### Screening of crystals that contain lead by maximum zone-centre phonon frequency without LO shift

The task is to find a crystal with a maximum zone-centre phonon frequency without LO shift of 821.1 cm⁻¹, within 30.0 cm⁻¹, among 11 crystals that contain lead. Calculations run one by one with SevenNet-l3i5 in SevenNet.

Table of bulk moduli, one per candidate, from earlier calculations:

```
candidate   structure  bulk modulus (GPa)
GePb2S3         P-3m1                58.0
Na2PbO2        I4/mmm                30.4
Al2PbC2         P-3m1               106.6
SiGe2Pb         P-4m2                64.4
GePb2C            R3m                41.6
LaAuPb         P6_3mc                61.3
TiMnPb2O6      P4/mmm               154.5
Ba2HfPbO6      P4/mmm               126.5
Zr2HfPb3O9       P3m1               116.2
Th3Pb2         P4/mbm                73.0
Si2SnPbC2        P3m1                87.2
```

The search relies on earlier results for crystals that contain lead. In these, the maximum zone-centre phonon frequency without LO shift is mostly higher where the bulk modulus is higher.

The first candidate is Na2PbO2. Its maximum zone-centre phonon frequency without LO shift comes out as 437.6 cm⁻¹.

The value is too low, so the search moves to a higher bulk modulus. Si2SnPbC2 has 87.2 GPa, and its result is 803.0 cm⁻¹.

This crystal fits. The search is complete after two runs.